How the pressure sets the lattice parameter a of CrW3O12 (Cm)

Our target is a lattice parameter a of 10.31 Å for CrW3O12 (Cm), within 0.01 Å, and the setting to vary is the pressure. Each run is a rev-vdW-DF2 calculation in CP2K 2026.2. Only certain settings are open to the calculations here, namely 5, 10, 15 and 20 GPa.

We begin at 10 GPa, which yields 10.40 Å. At this point the value is too high. It is well established that pressure usually shortens the lattice parameters, so 15 GPa is the sensible next step. It gives 10.32 Å. Close enough to the target of 10.31 Å, that result ends the search.